# Locating a given Debye temperature among crystals of three elements

The question addressed was which of 14 crystals of three elements would have a Debye temperature of 107.5 K with a tolerance of 20.0 K. Calculations with SevenNet-0+D3(BJ) in SevenNet were performed on one candidate at a time.

Previously calculated values of the mean nearest-neighbour distance for the candidates were as follows.

| candidate | structure | mean nearest-neighbour distance (Å) |
|---|---|---|
| Sc3BiO6 | R3 | 2.0989 |
| CdHg4S5 | I-4m2 | 2.5592 |
| K2PdF6 | Fm-3m | 2.1670 |
| Al3As2P | I-4m2 | 2.4092 |
| CdTiO3 | R3c | 1.9458 |
| Al5As4P | R3m | 2.4211 |
| RbKS | P4/nmm | 3.1664 |
| NaTaO2 | P6_3/mmc | 2.1894 |
| Lu4Ti3O12 | R-3 | 1.9954 |
| YAlO3 | Imma | 1.9640 |
| RbBF4 | Cmcm | 1.6521 |
| AlInO3 | R3 | 1.9528 |
| KTaO3 | Cmmm | 2.1461 |
| CsPbI3 | cubic perovskite | 3.4118 |

The choice of candidates was guided by earlier results for crystals of three elements, in which the Debye temperature was mostly lower where the mean nearest-neighbour distance was larger. The first candidate was Al5As4P, whose Debye temperature came out as 372.4 K. To lower the result, a candidate with a larger mean nearest-neighbour distance was selected, namely RbKS (3.1664 Å). It gave 200.8 K. The value lay above the target, so the search moved to a larger mean nearest-neighbour distance. For CsPbI3, with 3.4118 Å, the calculation gave 96.5 K. The crystal was therefore the one sought, and the search concluded.